Finding the strain along [0001] under uniaxial stress at which La2ScAlO6 (R-3) reaches the wanted band gap

This report tracks a search for the strain along [0001] under uniaxial stress that brings the band gap of La2ScAlO6 (R-3) to 4.15 eV within 0.02 eV, using PBEsol in VASP 6.6.1. Runs are possible only at -4.5, -3, -1.5 and 0 %.

The first result, at -1.5 %, is 4.28 eV.

Too high. One point gives no direction, so the second run is at -4.5 %, giving 4.01 eV.

By a straight line through the last two points, the target lies near -2.9 %. At -3 %, the closest available, the result is 4.15 eV.

The result meets the target of 4.15 eV within tolerance, and the search is complete.

Each run from this report appears below in the sequence in which it was made.

| strain (%) | band gap (eV) |
|---|---|
| -1.5 | 4.28 |
| -4.5 | 4.01 |
| -3 | 4.15 |